# Finding the biaxial strain in the (0001) plane that gives Zn3SeS2 (P3m1) a desired density

Using LAMMPS with Stillinger-Weber, we looked for the biaxial strain in the (0001) plane at which Zn3SeS2 (P3m1) attains a density of 4.57 g/cm³, accepting results within 0.01 g/cm³. Runs are available at -4.5, -3, -1.5 and 0 % and at no other settings.

Our first calculation was done at 0 %. It yields 4.50 g/cm³.
The value so far is too low. Since stretching a crystal usually lowers its density, the next run moved to -1.5 %, which gave 4.57 g/cm³.
This is within the tolerance of the target value, so the search ends here after two runs.